**The pressure required for a target mean nearest-neighbour distance in ZnPbSe2 (R3m)**

At which pressure does ZnPbSe2 (R3m) attain a mean nearest-neighbour distance of 2.50 Å, to within 0.01 Å? This was determined from PBEsol calculations performed with VASP. Calculations are available only at the following settings: 0, 1.5, 3 and 4.5 GPa.

The first setting, 3 GPa, gives a value of 2.52 Å.

It is known that pressure usually brings the atoms closer together. As the value so far was too high, the search moved to 4.5 GPa, where the result was 2.50 Å.

The tolerance is thus satisfied, and the search terminates after two runs.